This entry searches for the strain along [100] under uniaxial stress at which Co2SiGe (Pmc2_1) has a uniaxial stress of -0.8 GPa, within 0.2 GPa. All runs use PBE in VASP 6.6.1. Runs are available only at -1.6, -0.8, +0.8 and +1.6 %.

At +1.6 %, the first run gives 1.4 GPa. Current value: too high. It is known that more stretching needs more tensile stress. That points to +0.8 %, which gives 0.7 GPa. A straight line through the last two runs reaches the target at about -0.91 %. The nearest setting available is -0.8 %. It gives -0.8 GPa. That is close enough to -0.8 GPa. Search done after three runs.